Finding the biaxial strain in the (10-10) plane that gives La2O3 (P-3m1) a chosen maximum zone-centre phonon frequency without LO shift

Here the biaxial strain in the (10-10) plane serves as the setting to be tuned. The goal is a maximum zone-centre phonon frequency without LO shift of 440.6 cm⁻¹ for La2O3 (P-3m1), within 0.3 cm⁻¹, as calculated with r2SCAN+D4 in the unnamed code. Runs could be carried out at -2.4, -1.2, 0, +1.2 and +2.4 % and at no other setting.

At 0 %, the result is 444.7 cm⁻¹. The result lies above the target. To find the direction, a second run follows at -2.4 %, giving 455.5 cm⁻¹. A linear estimate puts the target at roughly +0.9 %. The nearest setting, +1.2 %, gives 441.2 cm⁻¹. The target has not yet been reached in this direction. Continuing to +2.4 % gives 439.6 cm⁻¹. The target of 440.6 cm⁻¹ lies between the results for +1.2 % and +2.4 %. These two settings are neighbours among those available. Neither result lies within the tolerance. The closer of the two is +1.2 %, with 441.2 cm⁻¹. A straight line between the two results reaches the target at about +1.6 %.

All runs are collected in the following table. They appear in the order in which they were carried out.

```
strain (%)	max. phonon at Γ, no LO shift (cm⁻¹)
0	444.7
-2.4	455.5
1.2	441.2
2.4	439.6
```